This search looks for the strain along [0001] under uniaxial stress that brings the density of Ta2Nb2SiC3 (R3m) to 10.348 g/cm³, to within 0.006 g/cm³, using LDA in VASP. Runs are available at -1.5, -0.75, 0, +0.75 and +1.5 % and at no other settings.

The first run, at 0 %, gives 10.316 g/cm³. So far the result is too low. Physics offers a guide here: stretching a crystal usually lowers its density. Following that hint, the next run uses −1.5 % and yields 10.376 g/cm³.

On a linear estimate, the target lies at about −0.80 %. The nearest setting that can be used is −0.75 %, and it gives 10.347 g/cm³. That is within the tolerance, so the search ends there, after three runs.